### Tuning the volume per atom of AlGa3In2P6 (Cm) by pressure

The question is which pressure gives AlGa3In2P6 (Cm) a volume per atom of 18.592 Å³, allowing a deviation of 0.100 Å³. I answer it with UPET, at the PET-OMAD-S level. For this question I am restricted to runs at 0, 3, 6 and 9 GPa.

Beginning with 0 GPa, I get 19.991 Å³. With the value too high at this point, I use the fact that pressure lowers the volume per atom. Accordingly I run 3 GPa next, which gives 19.243 Å³. On a straight line through the last two runs the target lies at about 5.6 GPa, so I go to 6 GPa, the nearest setting on offer. It gives 18.619 Å³. This result lies close enough to 18.592 Å³, and the search ends after three runs.